## Selecting the share of Gd replaced by La for a given volume per atom in GdPtBi (half-Heusler)

This section seeks the share of Gd replaced by La for which GdPtBi (half-Heusler) attains a volume per atom of 26.9 Å³, allowing a deviation of 0.1 Å³. The volume per atom is calculated with PBE using the unnamed code. Runs were possible at 0, 25, 50, 75 and 100 % only, and the discussion below is confined to these settings.

A first run is made at 50 %, yielding 27.2 Å³. The value lies above the target. To establish the direction of the dependence, the calculation is repeated at 0 %, where the result is 26.1 Å³. Drawing a straight line through the two most recent results, the target would be met at approximately 36 %. The calculation is therefore made at 25 %, the nearest available setting, and gives 26.7 Å³. It follows that none of the available settings satisfies the criterion. The target of 26.9 Å³ lies between the values obtained at 25 % and 50 %, two neighbouring settings, but each deviates by more than the tolerance. The smaller deviation belongs to 25 %, at 26.7 Å³. By linear interpolation, the target would be reached at approximately 35 %.